### Setting the electron affinity of SiGe (zinc blende) by way of the thickness of a hydrogen-capped film with (110) faces

The question is at what thickness of a hydrogen-capped film with (110) faces the electron affinity of SiGe (zinc blende) equals 3.04 eV, give or take 0.04 eV. Each run is an LDA calculation in VASP. Before the calculations, each structure was relaxed with r2SCAN. Calculations can be done at 3.9, 7.8, 11.7 and 15.7 Å and at no other setting.

Run one is at 15.7 Å and yields 3.74 eV. We started at the end of the range, and the result came out too high. That leaves settings on one side only. Next is 11.7 Å, which gives 3.67 eV. That step went the right way but not far enough, so the next run is further on, at 7.8 Å. It gives 3.52 eV. The direction is right but the step was too short. Going further, to 3.9 Å, gives 3.03 eV. That is within the tolerance, so the search stops here.

Every calculation mentioned above appears below, in running order.

```
thickness (Å),electron affinity (eV)
15.7,3.74
11.7,3.67
7.8,3.52
3.9,3.03
```